Which share of S replaced by Te gives TlFeNiS2 (I-4m2) a maximum atomic spin moment of 1.71 μB, within 0.03 μB? We address this with LDA calculations in SIESTA. Before computing these properties, we relaxed each structure with PBEsol. Calculations are available only at 0, 25, 50, 75 and 100 %.

Our first run uses 75 % and returns 1.97 μB.

The result lies above the target. A second run at 50 % is needed to find the direction. It yields 1.73 μB.

With this result inside the tolerance, the search stops.